To find the biaxial strain in the (100) plane that brings the volume per atom of Mg3AsP (Cmme) to 22.5 Å³ within 0.1 Å³, runs with PBE in VASP 6.6.1 are made at several settings. Runs could be performed at -3, -2, -1 and 0 % and at no other settings.

To begin with, a run at 0 % gives 22.9 Å³. Here the value was too high, and stretching a crystal usually gives it more volume. The next setting chosen on that basis was -1 %, giving 22.5 Å³. The result falls within the tolerance, which concluded the search.